# Finding the strain along [001] under uniaxial stress at which TiSiGe (F222) reaches a given transverse strain

The question is at which strain along [001] under uniaxial stress the transverse strain of TiSiGe (F222) reaches -0.497 %, within 0.070 %. I answered it with PET-OMat-S calculations in UPET. Settings other than -3, -1.5, +1.5 and +3 % cannot be run.

I started at -1.5 %, which gives 0.374 %. The value so far is too high. Since a crystal that is stretched in one direction usually shrinks across it, the next run was +1.5 %, which gave -0.370 %.

Since the last step helped but not enough, the next setting is +3 %, which gives -0.724 %. Between the neighbouring settings +1.5 % and +3 %, the result crosses -0.497 %, but neither one is within the tolerance. So no available setting meets the target. The closest result is -0.370 %, from +1.5 %. Linear interpolation puts -0.497 % at about +2.0 %.